Using LDA in CP2K, we searched among 12 crystals of three elements for one whose band gap is 0.277 eV, allowing a deviation of 0.060 eV, and calculated the candidates one by one.

For each of the candidates, the mean nearest-neighbour distance is available from previous calculations, as shown below.

```
candidate         mean nearest-neighbour distance (Å)
ZnCd3Se4 (P-43m)                                 2.50
YCuAs2 (P4/nmm)                                  2.63
Al6PN5 (P-6m2)                                   1.88
Cd4Te3Se (Amm2)                                  2.71
LaSn2Pb (P4/mmm)                                 3.36
Ga2GeTe4 (R-3m)                                  2.77
Al4AsP3 (Pm)                                     2.32
Al2BP3 (P3m1)                                    2.15
ZrPbN2 (P3m1)                                    2.11
Cd4TeS3 (Pmm2)                                   2.55
Si3Ge3N8 (Cc)                                    1.74
Ga2InAs3 (Imm2)                                  2.46
```

The selection was guided by the trend seen earlier for crystals of three elements, in which a larger mean nearest-neighbour distance mostly comes with a smaller band gap.

For ZnCd3Se4, the first candidate, the band gap turned out to be 0.537 eV. Since the value lay above the target, the next candidate was YCuAs2, which has a larger mean nearest-neighbour distance of 2.63 Å, and its calculation returned 0.000 eV. A straight line through the last two results puts the target at a mean nearest-neighbour distance of about 2.56 Å. Of the remaining candidates, Cd4TeS3 comes nearest with 2.55 Å, and it gave 0.296 eV. That matches the target of 0.277 eV, and the search was complete.